For Ti (hcp), we look for the pressure that gives a Drude plasma energy of 4.067 eV within 0.020 eV. Each run is a calculation with PBEsol in VASP. Runs are available at 0, 4, 8, 12 and 16 GPa and at no other settings.

We begin at 0 GPa and obtain 3.971 eV.

An extreme setting was tried first. Its result falls short of the target, which leaves settings on one side only. Next: 8 GPa, with 4.160 eV.

A straight line through the last two runs reaches the target at about 4.1 GPa. The nearest available setting is 4 GPa, which gives 4.072 eV.

This agrees with the target of 4.067 eV within the tolerance, which concludes the search after three runs.